The task is to find which of 11 point defects in crystals that contain tellurium has a change in volume per atom of 0.9 %, to within 0.2 %. Calculations with PBEsol in the unnamed code give the change in volume per atom of one candidate at a time. The table below collects the distance to the site's neighbours of every candidate, taken from earlier calculations.

```
candidate    crystal structure                                            defect  mean distance to neighbours (Å)
V2SbTeS                 P2_1/m                                            25% Fe                             2.51
ZnCdTeSe                    Cm                        Ga-doped, cell of 24 atoms                             2.64
Cd2TeS                    P3m1  11.1% Sb, +3% biaxial strain in the (0001) plane                             2.77
Zn5Cd5Te8S2                 Cm                        Mg-doped, cell of 40 atoms                             2.76
InTe                    I4/mcm     25% Se, +1% biaxial strain in the (001) plane                             2.63
In7Te10                    R32                         I-doped, cell of 34 atoms                             2.88
CdTe                  wurtzite                        Ge-doped, cell of 36 atoms                             2.61
MnTe                 NiAs type                        Cd-doped, cell of 36 atoms                             2.97
BeTe               zinc blende                        Br-doped, cell of 54 atoms                             2.50
MgCd3Te4                   R3m                        In-doped, cell of 32 atoms                             2.90
Ge2TeS                      Cm      25% I, −2% biaxial strain in the (100) plane                             2.99
```

Earlier results for point defects in crystals that contain tellurium show that those with a larger distance to the site's neighbours mostly have a larger change in volume per atom, and this guides the choice of the next candidate.

First in line is Ge-doped CdTe, with a calculated change in volume per atom of -1.3 %. The result falls short of the target. We turn to a crystal with a larger distance to the site's neighbours, Mg-doped Zn5Cd5Te8S2 with 2.76 Å, and obtain 0.9 %. With this result, the search has found the crystal it looks for.